The goal is the thickness of a film with (0001) faces that brings the mean nearest-neighbour distance of AlCoO3 (R-3) to 1.76 Å, within 0.01 Å. We calculate with PET-OMat-S in UPET. The data set contains runs at 4.3, 8.6, 12.9 and 17.1 Å only.

At 8.6 Å, the first calculation yields 1.82 Å. The value lies above the target. A single run cannot tell the direction, so we try 4.3 Å next and obtain 1.76 Å. With this result inside the tolerance, the search is complete.